Sought is the biaxial strain in the (0001) plane that brings the mean nearest-neighbour distance of SiSn (wurtzite) to 2.6096 Å, to within 0.0009 Å, as calculated with PBEsol in GPAW 26.7.0. Only the following settings are available: 0, +1, +2 and +3 %.

To begin, +2 % is tried, giving 2.6116 Å. Here the value is too high. It is known that stretching a crystal usually moves its atoms apart, so +1 % is chosen next. The run gives 2.6069 Å. The target of 2.6096 Å lies between the results for +1 % and +2 %, which are neighbouring settings, but neither result is within the tolerance. The closest is +2 %, with 2.6116 Å. A straight line between the two results reaches the target at about +1.6 %.